Search for the biaxial strain in the (0001) plane at which SiC (R3m) reaches a target density

The biaxial strain in the (0001) plane at which the density of SiC (R3m) equals 3.18 g/cm³ within 0.01 g/cm³ is sought. Calculations are carried out with MEAM in LAMMPS. Runs are possible at the following settings only: -1, -0.5, 0, +0.5 and +1 %.

The initial setting is 0 %, for which the calculation gives 3.22 g/cm³. The value obtained so far is too high. Since stretching a crystal usually lowers its density, the next run is made with +1 %, which gives 3.16 g/cm³. The last two runs are joined by a straight line, which meets the target at roughly +0.67 %. A run at +0.5 %, the nearest available setting, yields 3.19 g/cm³. This result is accepted as within the tolerance, and the search is concluded.